## Which pressure brings In3Ni2Pd (Cmmm) to the wanted lattice parameter b

You wanted to know at which pressure In3Ni2Pd (Cmmm) has a lattice parameter b of 8.946 Å, to within 0.010 Å. I ran r2SCAN in VASP at several settings to find out. The setup allows runs at 0, 3, 6 and 12 GPa, but not at any other setting.

I started at 0 GPa, which gave 9.217 Å. With the current value too high, and given that pressure usually shortens the lattice parameters, the sensible next step was 3 GPa. It produced 9.137 Å.

From a linear estimate through the last two runs, the target should be at about 10.2 GPa. At 12 GPa, the nearest available setting, the result was 8.944 Å. With that, the target of 8.946 Å is met within the tolerance, and the search is done.

Below is a table of all the runs described above, in the order I made them.

```
pressure (GPa),b (Å)
0,9.217
3,9.137
12,8.944
```